The question is which of 16 crystals that contain selenium has an effective hole mass of 0.55 mₑ, within 0.02 mₑ. The effective hole mass is calculated with PBE+D3(BJ) in Quantum ESPRESSO 7.5, for one candidate at a time. The table below lists the band gap of each candidate. These values come from earlier calculations.

| candidate | structure | band gap (eV) |
|---|---|---|
| Al4Te2SeS | P3m1 | 0.9 |
| Cd6SeS5 | P3m1 | 0.7 |
| Bi2Sb2Te2Se3S | R3m | 0.5 |
| GaInSe2 | P-3m1 | 0.4 |
| AlGa2In3Se6 | Cm | 0.9 |
| BiSeCl | Pnma | 1.7 |
| Bi2TeSe2 | R-3m | 0.5 |
| Al4SeS3 | P3m1 | 1.3 |
| In3Se2S | Cm | 0.5 |
| Ga2In2Se3S | R3m | 0.4 |
| BiSbTeSe2 | R3m | 0.3 |
| LiAlSe2 | R-3m | 1.5 |
| In4SeS3 | P3m1 | 0.6 |
| Sn3SeS5 | P3m1 | 0.7 |
| Ga7InSe8 | P3m1 | 0.6 |
| Ga4SeS3 | P3m1 | 1.4 |

Among crystals that contain selenium, the band gap and the effective hole mass mostly rise together. So a larger band gap points to a larger effective hole mass. This guides the next choice.

The search begins with Bi2TeSe2, which gives 0.14 mₑ.

Since this is too low, Al4SeS3 is chosen next. Its band gap, 1.3 eV, is larger. It gives 0.56 mₑ.

The value is close enough to 0.55 mₑ. This crystal is therefore the answer.